Selecting one of the films with (110) faces by its ionisation energy

This section searches 11 films with (110) faces for an ionisation energy of 5.11 eV, with a tolerance of 0.06 eV. The ionisation energy is calculated for each candidate in turn, with SCAN in GPAW 26.7.0. The calculations start from structures that had already been relaxed with PBE. The candidates and their band gap, as found in earlier calculations, are as follows.

```
candidate,crystal structure,film,band gap (eV)
GaSb(110),–,"11 Å, Sb at the surface",0.47
GaAs(110),zinc blende,12.2 Å,1.12
InAs(110),–,"13 Å, As at the surface",0.66
LiAgF2(110),Pmn2_1,8.5 Å,2.02
Si(110),diamond,"17.4 Å, H-capped",1.13
InP(110),zinc blende,10.5 Å,1.31
LiInTe2(110),I-42d,11.5 Å,1.92
ScAlN2(110),P4/mmm,4.3 Å,1.39
CdS(110),zinc blende,6.3 Å,2.06
BP(110),zinc blende,8.0 Å,0.83
In3SbAs2(110),–,"13 Å, Sb at the surface",0.37
```

In earlier results for films with (110) faces, band gap and ionisation energy have mostly risen together, a larger band gap going with a higher ionisation energy. This helps decide which candidate to try. First, BP(110) is calculated. Its ionisation energy is 5.94 eV. Too high, so In3SbAs2(110) is tried next, with a smaller band gap of 0.37 eV. Its result is 4.66 eV. A linear estimate places the target at a band gap of about 0.53 eV. The nearest candidate still available is GaSb(110), with 0.47 eV, and its result is 4.65 eV. Contrary to the rule of thumb, GaSb(110) took the value further from the target. The band gap is evidently not the only factor, and the search goes on. Since the value is too low, the search turns to a larger band gap, choosing InAs(110) (0.66 eV). It gives 5.05 eV. That matches the target of 5.11 eV, and the search stops with this crystal.